For AlGaIn2O6 (Cm), the uniaxial stress depends on the strain along [100] under uniaxial stress. Using MACE-MPA-0 in MACE, we search for the strain along [100] under uniaxial stress that gives -1.198 GPa, within 0.200 GPa. Consider only -2.4, -1.2, +1.2 and +2.4 %, since runs at any other setting are not possible here.

Start with +2.4 %. The result is 2.067 GPa.

The current result is too high. It is known that more stretching needs more tensile stress. The search therefore moves to -1.2 %, which gives -1.129 GPa.

This lies within the tolerance, and the search ends.